We search for the pressure that brings the band gap of H4C9N2O (C2/m) to 1.56 eV ± 0.01 eV. All runs use r2SCAN+D3(BJ) in the unnamed plane-wave code. The choice of setting is limited to 0, 0.5, 1, 1.5 and 2 GPa.

A first calculation at 0 GPa yields 1.71 eV. The first run used a setting at one end of the range. Its result was too high. Only settings on one side remain, so the next run uses 0.5 GPa. It gives 1.65 eV. The last step went the right way but not far enough. The next run is at 1 GPa. It gives 1.61 eV. A straight line through the last two runs reaches the target at about 1.63 GPa. The nearest available setting is 1.5 GPa. It gives 1.56 eV. The result meets the target of 1.56 eV within the tolerance. The search ends after four runs.